## Finding the pressure that gives RbF (rock salt) a chosen density

Using rSCAN in GPAW 26.7.0, we look for the pressure that brings the density of RbF (rock salt) to 4.147 g/cm³, within 0.020 g/cm³. The runs can only be made at the following settings: 0, 1, 2 and 3 GPa.

At 3 GPa, the first run gives a value of 4.234 g/cm³.

We know that pressure raises the density. With the current value too high, this points to 2 GPa as the next setting, which gives 4.136 g/cm³. This is within the tolerance, so the search ends after two runs.